### Finding the pressure that gives SnO2 (rutile) its wanted mean nearest-neighbour distance

Which pressure gives SnO2 (rutile) a mean nearest-neighbour distance of 2.039 Å, within 0.001 Å, is the question here, and calculations with LDA in ABINIT settle it. Runs are available at 0, 1.5, 3 and 6 GPa and at no other settings.

Starting at 0 GPa, we find 2.046 Å. The current result is too high, and pressure usually brings the atoms closer together. The next run therefore uses 1.5 GPa and yields 2.039 Å. This meets the target of 2.039 Å within the tolerance, so no further runs are needed.